Which of 12 crystals with the wurtzite structure has a Debye temperature of 179.1 K, within 7.0 K? Runs with SevenNet-0 in SevenNet 0.13.0 test one candidate at a time. For every candidate, the mean atomic mass is known in advance. It is listed below.

\begin{tabular}{lr}
\hline
candidate & mean atomic mass (u) \\
\hline
ZnTe & 96 \\
CdS & 72 \\
CdSe & 96 \\
InAs & 95 \\
GaAs & 72 \\
CdO & 64 \\
MgO & 20 \\
ZnSe & 72 \\
ZnS & 49 \\
WN & 99 \\
GeSn & 96 \\
InP & 73 \\
\hline
\end{tabular}

The choice uses a trend seen before in crystals with the wurtzite structure. Crystals of this kind with a higher mean atomic mass mostly have a lower Debye temperature.

InP is calculated first. The Debye temperature is 283.9 K.

Too high. So the next candidate has a higher mean atomic mass. This is InAs, at 95 u. Result: 188.3 K.

Above the target. Next candidate: ZnTe, with a higher mean atomic mass of 96 u. Result: 182.4 K.

This is the crystal we were looking for. No further candidate is needed.